# Which of the films that contain silicon has the wanted ionisation energy

Which of 9 films that contain silicon has an ionisation energy of 4.6 eV, within 0.1 eV? To find out, we calculate the ionisation energy with MS2 in GPAW 26.7.0 for one candidate after another. The structures used here are not relaxed with the same method. They were relaxed earlier with PBEsol. For each candidate, the band gap from earlier calculations is as follows.

```
candidate        crystal structure             film  band gap (eV)
Si3Ge(11-20)                   R3m  3.9 Å, H-capped          2.627
SiGe(11-20)                   R-3m  7.9 Å, H-capped          1.578
SiO2(100)                   rutile           10.5 Å          5.262
Si4GeC(11-20)                 P3m1            3.6 Å          0.720
SiGe3(11-20)                  P3m1  5.9 Å, H-capped          2.361
SiC(11-20)                wurtzite  9.2 Å, H-capped          3.194
CsRbSiI5Br(010)               Imm2           11.9 Å          0.795
Cs2SiF6(110)                 Fm-3m           12.5 Å          7.065
Si2GeC(11-20)                 P3m1            3.4 Å          0.150
```

In earlier results for films that contain silicon, the ionisation energy was mostly higher when the band gap was larger. The next candidate is chosen with this in mind.

Starting with SiGe3(11-20), we obtain 5.3 eV.

The value is too high, which points to a smaller band gap. The next choice, SiGe(11-20) at 1.578 eV, yields 4.9 eV.

From a linear estimate based on the last two results, the target should lie at a band gap of roughly 0.991 eV. We take CsRbSiI5Br(010), whose band gap of 0.795 eV is nearest, and get 5.8 eV.

Contrary to the rule of thumb, CsRbSiI5Br(010) takes us further from the target. The band gap clearly does not decide everything, and we carry on. Since the result exceeds the target, the next choice is Si2GeC(11-20), whose band gap of 0.150 eV is smaller. It yields 4.6 eV.

This is the crystal we were looking for, and the search ends here.